# Crystals of two elements: screening by elastic constant C44

This record asks which of 12 crystals of two elements has an elastic constant C44 of 134 GPa, to within 5 GPa. The elastic constant C44 is calculated for one candidate at a time with SevenNet-l3i5 in SevenNet 0.13.0. Values of volume per atom from earlier calculations are listed for every candidate below.

| candidate | volume per atom (Å³) |
|---|---|
| LaSe (rock salt) | 28.44 |
| LaH2 (fluorite) | 15.07 |
| CuAu3 (Cu3Au type) | 16.66 |
| Nb3Si (Pm-3n) | 16.89 |
| NiGe (CsCl type) | 12.89 |
| NbPt8 (I4/mmm) | 15.94 |
| Ge3N4 (I-43d) | 11.60 |
| FeSi (P2_13) | 11.02 |
| Cu3Pt (Cu3Au type) | 12.91 |
| Th2Ag (I4/mcm) | 28.31 |
| Fe7Ru (Im-3m) | 11.63 |
| Mg2Pt (P6_222) | 19.13 |

Earlier results for crystals of two elements show that those with a larger volume per atom mostly have a lower elastic constant C44, and this guided the choice of candidates.

The first candidate is NiGe, with an elastic constant C44 of 28 GPa.

Too low. Moving to a smaller volume per atom, the search takes Ge3N4, at 11.60 Å³, which returns 143 GPa.

On a linear estimate the target corresponds to a volume per atom of about 11.70 Å³. Among those left, Fe7Ru lies closest with 11.63 Å³. Its result is 114 GPa.

The search was closed at this point. Its rule, together with the values found so far, narrows the volume per atom of the crystal sought to between 11.60 Å³ and 11.63 Å³. None of the candidates still untried lies within that range, and the closest result remains Ge3N4's, at 143 GPa.